The aim is to find which of 13 crystals of space group Fm-3m that contain tungsten has a mean nearest-neighbour distance of 2.71 Å, within 0.03 Å. The mean nearest-neighbour distance is calculated for one candidate at a time with PET-OMat-S in UPET. The mean atomic mass of each candidate is already known and is listed below.

| candidate | mean atomic mass (u) |
|---|---|
| InW3 | 167 |
| Ba2MnWO6 | 61 |
| Sr2MnWO6 | 51 |
| Sr2NiWO6 | 51 |
| AgW3 | 165 |
| Co7W | 75 |
| Sr2CuWO6 | 52 |
| Ir7W | 191 |
| Sr2CoWO6 | 51 |
| Rb2WI6 | 124 |
| V3W | 84 |
| Ba2MgWO6 | 58 |
| VW3 | 151 |

For crystals of space group Fm-3m that contain tungsten, a higher mean atomic mass has in earlier results usually been accompanied by a larger mean nearest-neighbour distance. The next candidate was selected accordingly.

Starting with Ba2MgWO6, the calculated value is 2.17 Å.

The result lies below the target, so VW3, whose mean atomic mass is higher at 151 u, is calculated next. It yields 2.72 Å.

This crystal is therefore the one sought.